# Search over thickness of a film with (100) faces for a target work function in Sc4AlN5 (C2/m)

For Sc4AlN5 (C2/m), runs with r2SCAN in VASP search for the thickness of a film with (100) faces that brings the work function to 3.245 eV, within 0.010 eV. Relaxation of the structures had been done with PBEsol ahead of these runs. At settings other than 4.5, 9, 13.5 and 18 Å, no runs can be done.

A first calculation at 18 Å returns 3.213 eV.

With the first run at a limit of the range and its value too low, the remaining choices all lie on one side. The run at 13.5 Å yields 3.245 eV.

This falls within the tolerance, so the search for 3.245 eV ends with two runs.